# A set shear modulus sought among crystals that contain yttrium

Of 11 crystals that contain yttrium, one was sought with a shear modulus of 140.8 GPa, within 4.0 GPa. The shear modulus was calculated candidate by candidate, using PET-OMat-S in UPET.

Earlier calculations had given the formation energy for every candidate. These values are listed below.

| candidate | formation energy (eV/atom) |
|---|---|
| YScN2 (Fd-3m) | −1.8285 |
| Y4InAgHg2 (R-3m) | −0.4668 |
| YAl8Au4 (I4/mmm) | −0.3681 |
| Y2Mn2N3Cl3 (P-6m2) | −0.9954 |
| LuYMgAl (F-43m) | −0.2678 |
| YPd3 (Cu3Au type) | −0.8682 |
| LaYCo4Au4As4 (Pm) | −0.3272 |
| YScIn2N4 (Pmm2) | −0.7827 |
| Y3ScRh4 (Im-3m) | −0.8535 |
| Y2AlN3 (I4/mmm) | −1.3473 |
| YSc4N5 (I4/m) | −1.8938 |

The next candidate was chosen using earlier results for crystals that contain yttrium, in which a higher formation energy mostly came with a lower shear modulus.

Started with LaYCo4Au4As4, which gave 24.2 GPa. To bring the value up toward the target, a lower formation energy was tried: YScN2, at −1.8285 eV/atom, which gave 126.7 GPa. Below target, so the search went to YSc4N5, whose formation energy of −1.8938 eV/atom is lower. Result: 141.1 GPa. That matched the target of 140.8 GPa within the tolerance, and the search among crystals stopped here.